### Picking a crystal by its shear modulus from crystals that contain aluminium

Which of 9 crystals that contain aluminium has a shear modulus of 56.8 GPa, within 2.0 GPa? I calculate the shear modulus with MACE-MPA-0 in MACE 0.3.16, one candidate at a time. From earlier calculations I already know the mean nearest-neighbour distance of every candidate:

```
candidate    structure  mean nearest-neighbour distance (Å)
AlCuRh2           Pmm2                               2.5869
Sc2Al5InO12         R3                               1.9189
Al3BiO6             R3                               1.9396
ThAl2Pt           Cmcm                               2.8054
YAlN2            P-6m2                               2.1574
Al3Cu3Ir2        P-6m2                               2.4859
Al3In3Ni4         P2/m                               2.4714
AlGa4As5           I-4                               2.4791
TaAlB4            Pmmm                               1.9566
```

Earlier results for crystals that contain aluminium show that those with a larger mean nearest-neighbour distance mostly have a lower shear modulus. I use this to choose the next candidate. I begin the search with Al3Cu3Ir2 and obtain 42.6 GPa. Since the value is too low, I move to AlGa4As5, whose mean nearest-neighbour distance is smaller at 2.4791 Å. The result is 33.8 GPa. Against the rule of thumb, AlGa4As5 takes me further from the target. The mean nearest-neighbour distance alone does not decide the result, and I go on. I need a higher value, so I go to a crystal with a smaller mean nearest-neighbour distance. For Al3In3Ni4, with 2.4714 Å, I get 57.0 GPa. This is the crystal I was looking for, so the search ends after three runs.